Out of 12 crystals of space group R-3m that contain germanium, which one has a volume per atom of 12.64 Å³, within 0.30 Å³? We calculate volume per atom one candidate at a time with PBE in VASP 6.6.1. We start from the mean atomic mass of each candidate, which is already known:

```
candidate     mean atomic mass (u)
ZrMoGe2                         83
Ho2Y2Ni9Ge5                     78
Zr2HfGe2O10                     44
Mn2HgIr4Ge                     144
Mn4CrCo10Ge5                    61
NbGeO4                          38
Ge5SnN8                         42
Mn2Ni4HgGe                      77
Nb2GeC                          68
Ho2Ni15Ge2                      71
V2Mn2Co11Ge5                    61
GeSn                            96
```

So to pick the next candidate, we lean on what earlier results show for crystals of space group R-3m that contain germanium: those with a higher mean atomic mass mostly have a larger volume per atom. We start with Zr2HfGe2O10, and its volume per atom comes out at 10.46 Å³. This is too low. A crystal with a higher mean atomic mass is next. This is Mn4CrCo10Ge5, with a mean atomic mass of 61 u. It gives 11.77 Å³. From a straight line through the last two results, the target sits at about 72 u in mean atomic mass. Nearest of the remaining candidates is Ho2Ni15Ge2 (71 u), which gives 12.80 Å³. That matches the target of 12.64 Å³ within the tolerance, so this crystal is the one we wanted.